Matching a wanted maximum gap near the Fermi level among selenium-doped crystals

Which of 11 selenium-doped crystals has a maximum gap near the Fermi level of 0.333 eV, within 0.080 eV? We calculate the maximum gap near the Fermi level of one candidate at a time with r2SCAN+D4 in the unnamed code.

Earlier work has calculated the change in volume per atom for all candidates. The table lists them.

\begin{tabular}{lrrr}
\hline
candidate & crystal structure & defect & change in volume (\%) \\
\hline
ZnO & rock salt & Se-doped, cell of 54 atoms & 3.35 \\
In3AsP2 & P3m1 & Se-doped, cell of 24 atoms & 2.31 \\
ZnAl2O4 & spinel & Se-doped, cell of 28 atoms & 5.99 \\
Ag3AsS4 & Pmn2\_1 & Se-doped, cell of 32 atoms & 0.72 \\
Al2In2SbAs3 & Pmm2 & Se-doped, cell of 32 atoms & 0.87 \\
In2S3 & R-3c & Se-doped, cell of 40 atoms & 0.71 \\
AlIn4As2P3 & R3m & Se-doped, cell of 30 atoms & 2.01 \\
LaCuO2 & R-3m & Se-doped, cell of 32 atoms & 3.80 \\
Zn2In2S5 & R3m & Se-doped, cell of 36 atoms & 0.64 \\
Ca2Ga2O5 & Ima2 & Se-doped, cell of 36 atoms & 9.02 \\
Ga3AsP2 & Cm & Se-doped, cell of 36 atoms & 0.43 \\
\hline
\end{tabular}

Earlier data on selenium-doped crystals suggest that the change in volume per atom and the maximum gap near the Fermi level rise together: a larger change in volume per atom mostly comes with a larger maximum gap near the Fermi level. The choice of candidates follows this. Se-doped Al2In2SbAs3 goes first, with a maximum gap near the Fermi level of 0.640 eV. Too high. We turn to Se-doped Zn2In2S5, whose change in volume per atom is smaller at 0.64 %, and obtain 0.375 eV. This is the crystal the search is after, found after two runs.